# Locating the biaxial strain in the (0001) plane at which In6Sb2As3P (P3m1) reaches a target strain normal to the plane

For In6Sb2As3P (P3m1), we vary the biaxial strain in the (0001) plane until the strain normal to the plane matches 2.011 % within 0.300 %. All runs use PBE in the unnamed code. The available settings are limited to -2.4, -1.2, +1.2 and +2.4 %.

We start at +2.4 % and obtain -2.709 %. We know that a crystal that is stretched in a plane usually gets thinner across it. As the present value is too low, the search continues with +1.2 % and obtains -1.341 %.

A linear estimate from the last two runs places the target near -1.7 %. We run the closest available setting, -1.2 %, and obtain 1.394 %. The direction is right but the step too small, so the next run uses -2.4 % and gives 2.716 %. The search ends without a match. The neighbouring settings -2.4 % and -1.2 % bracket the target of 2.011 %, yet both results lie outside the tolerance. -1.2 % comes closest, at 1.394 %, and a straight line between the two results crosses the target near -1.8 %.

The following table collects every run from this section, in the order of execution.

\begin{tabular}{lr}
\hline
strain (\%) & normal strain (\%) \\
\hline
2.4 & -2.709 \\
1.2 & -1.341 \\
-1.2 & 1.394 \\
-2.4 & 2.716 \\
\hline
\end{tabular}